FePd (P4/mmm): finding the pressure for a given change in volume per atom

The task is to find the pressure at which FePd (P4/mmm) has a change in volume per atom of −2.3 %, within 0.2 %. The runs use PBEsol in VASP 6.6.1. Runs can be made only at 2.5, 5, 7.5 and 10 GPa. Settings in between cannot be run.

A first calculation at 7.5 GPa yields −3.4 %.

A second run is needed to find the direction, since the value is too low. At 10 GPa it gives −4.4 %.

By a linear estimate the target lies near 4.8 GPa. The nearest setting available is 5 GPa. Result: −2.4 %.

The result is close enough to the target −2.3 %. No further run is needed.